**Finding the thickness of a film with (001) faces that gives TiSi2 (Fddd) a chosen density of states near the Fermi level**

I wanted to know at which thickness of a film with (001) faces the density of states near the Fermi level of TiSi2 (Fddd) reaches 0.731 states/eV per atom, within 0.020 states/eV per atom. I answered this with calculations using PBEsol in VASP 6.6.1. Calculations are possible at 4.2, 8.5, 12.7 and 17 Å only, and at no other setting.

My first run was at 4.2 Å, and the result is 0.797 states/eV per atom.

The first run was at an extreme setting and gave a value that was too high. Only settings on one side of it remain, so I continued with 8.5 Å, which gives 0.737 states/eV per atom. With this result the search is finished, after two runs in total.